The aim is to find the shear strain between [001] and [100] at which the mean nearest-neighbour distance of FeCoAuPd (Pmmm) reaches 2.64 Å, within 0.01 Å. This is determined by a series of SevenNet-l3i5 calculations in SevenNet. Within this study, a crystal can be evaluated at 0, +1.5, +3 and +4.5 % only.

A first calculation is made at +4.5 % and returns 2.62 Å. The first run lay at the limit of the available settings, and its value is too low. Of the settings left, +1.5 % is taken next. The result is 2.66 Å.

A straight line through the last two results reaches the target at about +3.0 %. The nearest available setting, +3 %, gives 2.64 Å. This is within the tolerance around the target, and no further runs are needed. The search required three runs in total.

All runs of this study are tabulated below in the order of their execution.

| strain (%) | mean nearest-neighbour distance (Å) |
|---|---|
| 4.5 | 2.62 |
| 1.5 | 2.66 |
| 3 | 2.64 |